This section searches 12 crystals that contain tantalum for an elastic constant C11 of 458 GPa, with a tolerance of 10 GPa. Each candidate is calculated in turn with PET-MAD-S 1.6 using UPET.

For each candidate, the mean nearest-neighbour distance is known from earlier calculations and is given below.

| candidate | structure | mean nearest-neighbour distance (Å) |
|---|---|---|
| TaSiC2 | R-3m | 2.099 |
| Ta4MoC5 | R-3m | 2.214 |
| TaNb3 | Fm-3m | 2.871 |
| Ta3NbRu4 | I4/mmm | 2.715 |
| ZrTaNb2N4 | P3m1 | 2.209 |
| TaMo2CN2 | P-6m2 | 2.200 |
| TaNbSi2 | P4/mmm | 2.556 |
| HfTa2MoC4 | R3m | 2.224 |
| Zr2TaC2N | I4/mmm | 2.243 |
| TaIr2 | P6_422 | 2.689 |
| TaNbB2 | P-6m2 | 2.225 |
| HfTiTaN3 | P3m1 | 2.177 |

Within crystals that contain tantalum, earlier results link a larger mean nearest-neighbour distance to a smaller value of elastic constant C11 in most cases. The candidates are chosen accordingly.

For TaIr2, the first candidate, the calculation gives 324 GPa.

To raise the value, the next candidate is Zr2TaC2N, with a smaller mean nearest-neighbour distance of 2.243 Å. Its result is 396 GPa.

Too low a value calls for a smaller mean nearest-neighbour distance, so TaSiC2 (2.099 Å) follows. It gives 453 GPa.

With this result the search for a crystal matching 458 GPa is complete.